**On the choice of pressure that gives PbTiO3 (cubic perovskite) a desired mean nearest-neighbour distance**

The question here is at which pressure the mean nearest-neighbour distance of PbTiO3 (cubic perovskite) reaches 2.136 Å, within 0.002 Å, and calculations with PBE in ABINIT are used to answer it. At our disposal are runs at the settings 0, 3, 6 and 12 GPa and at no others, and it is within this set that the answer has to be found.

The search opens with a run at 12 GPa, which gives 2.104 Å.

It is known that pressure usually brings the atoms closer together. With the current value too low, this fixes the side on which the search must continue, and the run with 6 GPa returned 2.124 Å.

Taking the last two results as lying on a straight line gives an estimate of about 2.4 GPa for the target. The closest setting available is 3 GPa, where the calculation gives 2.135 Å.

This meets the target 2.136 Å within the tolerance, which concludes the search after three runs.

The table below summarises the full sequence of runs just described, from the first to the last.

```
pressure (GPa)  mean nearest-neighbour distance (Å)
12                                            2.104
6                                             2.124
3                                             2.135
```